Using SevenNet-l3i5 in SevenNet, we look for the biaxial strain in the (001) plane at which SmB5C (P4mm) has a mean nearest-neighbour distance of 1.803 Å, give or take 0.001 Å. Calculations are available only at the following settings: -0.5, 0, +0.5 and +1 %.

At +1 %, the first calculation gives 1.812 Å. So far the result is too high, and stretching a crystal usually moves its atoms apart. The search therefore moves to +0.5 %, on the side that corrects this, and obtains 1.808 Å. The linear estimate from the last two runs is about -0.13 %, so the next run is at 0 %, the nearest available setting. It gives 1.803 Å. Since this is close enough to 1.803 Å, within the tolerance, no further runs are needed. The search took three runs in total.

Here is the full list of runs, kept in the same order as they were made.

<table>
<tr><th>strain (%)</th><th>mean nearest-neighbour distance (Å)</th></tr>
<tr><td>1</td><td>1.812</td></tr>
<tr><td>0.5</td><td>1.808</td></tr>
<tr><td>0</td><td>1.803</td></tr>
</table>